At which share of Zr replaced by Pb does the lattice parameter c of ZrHfCN (R3m) come to 16.092 Å, within 0.020 Å? Calculations with PBEsol in the unnamed code are used to answer this. Results can be obtained for 0, 6.25, 12.5 and 25 %, and for no setting in between or beyond.

The initial run is at 6.25 %. It gives 15.947 Å. The value is too low. A single run gives no direction, so a second run follows at 12.5 %, giving 16.030 Å.

The previous step did not go far enough, so 25 % is tried next, with the result 16.130 Å. The target of 16.092 Å lies between the results for the neighbouring settings 12.5 % and 25 %. Neither result is within the tolerance, so the search ends without a match. The closest is 25 % at 16.130 Å, and linear interpolation places the target near 20.2 %.